The question here is what biaxial strain in the (001) plane brings the density of MnPd2 (Pnma) to 10.689 g/cm³, within 0.030 g/cm³. Runs with PBEsol in the unnamed code are used to find it. Within this data set, results can only be looked up at -2, -1, 0, +1 and +2 %.

The search starts at +2 %, where the result is 10.165 g/cm³. Because stretching a crystal usually lowers its density, a value that is too low tells us which side to search next. The next setting is 0 %, with a result of 10.428 g/cm³. From a straight line through the last two points, the target lies at about -2.0 %. The run at -2 %, which is closest to that, gives 10.674 g/cm³. The result is within the tolerance, so the search stops here.